Calculations with FLEUR at the PW91 level were carried out candidate by candidate to find which of 11 crystals that contain indium has a band gap of 1.211 eV within 0.050 eV. Structural relaxation preceded these calculations and was done with PBEsol. The mean atomic mass of each candidate, which was already known, is listed in the following table.

```
candidate     structure  mean atomic mass (u)
Sc4Al3InN8         P2/m                 30.48
InAlSb2           I-42d                 96.33
InAlN2             P3m1                 42.45
In2AgSn2           I4mm                114.99
LaMn4In8         I4/mmm                 98.25
InAs        zinc blende                 94.87
ScGa2InN4          P3m1                 44.41
Na3In2F5         I4/mmm                 39.36
Sc5In2N7           C2/m                 39.46
In3CuAu2           P3m1                133.66
InSb           wurtzite                118.29
```

Among crystals that contain indium, a higher mean atomic mass has mostly gone with a smaller band gap in earlier results, and the choice of candidates is guided by this. A first calculation for InSb gives 0.000 eV. With the result below the target, we turned to ScGa2InN4, whose mean atomic mass of 44.41 u is lower, and found 1.177 eV. After two runs, ScGa2InN4 yields 1.177 eV, which satisfies the target.